The maximum zone-centre phonon frequency without LO shift of ZrS2 (single layer) is to be brought to 355.0 cm⁻¹, within 1.0 cm⁻¹, by a suitable choice of biaxial strain in its plane. The calculations use LDA in CP2K. Runs are possible at -1.5, -0.75, 0, +0.75 and +1.5 %, and not at any setting in between.

Starting at 0 %, the calculation gives 350.0 cm⁻¹. This is too low. With only one run, the direction is not yet known, so a second run is made at +1.5 %. It gives 338.6 cm⁻¹. Drawing a straight line through the two latest points puts the target at roughly −0.66 %. At −0.75 %, the nearest available setting, the result is 355.6 cm⁻¹. The result lies within the tolerance, and the search stops here.

For reference, all of these runs are collected in the following table in the order they were carried out.

| strain (%) | max. phonon at Γ, no LO shift (cm⁻¹) |
|---|---|
| 0 | 350.0 |
| 1.5 | 338.6 |
| −0.75 | 355.6 |